This memo tracks a search: for Zn2SeS (P3m1), what strain along [11-20] under uniaxial stress brings the density to 4.56 g/cm³ within 0.01 g/cm³? Each run uses PBE in VASP 6.6.1. For this study, runs are limited to 0, +1.5, +3 and +4.5 %, with nothing in between.

First up is 0 %, giving 4.59 g/cm³.
So far the result is too high. We know that stretching a crystal usually lowers its density, so that points to +3 % as the next setting. It gives 4.53 g/cm³.
From the last two runs, a linear estimate lands at about +1.5 %. The closest setting we can use is +1.5 %. Result: 4.56 g/cm³.
The search ends here after three runs: +1.5 % gives 4.56 g/cm³, within tolerance of the target of 4.56 g/cm³.